The aim here is to find the biaxial strain in the (001) plane at which the volume per atom of AsTe (rock salt) reaches 24.05 Å³, within 0.04 Å³. Calculations with LDA in GPAW provide the answer. Because runs can only be performed at -1, -0.5, 0, +0.5 and +1 %, the question comes down to choosing among these settings.

To begin with, a run at +1 % gives 24.80 Å³. So far the result is too high. Physics offers a guide here: stretching a crystal usually gives it more volume. Following that hint, the next run uses 0 % and yields 24.40 Å³. Fitting a straight line to the last two points puts the target near -0.87 %. At -1 %, the nearest setting available, the result is 24.03 Å³. The result sits close enough to the target to count as a hit, and the search finishes after three runs.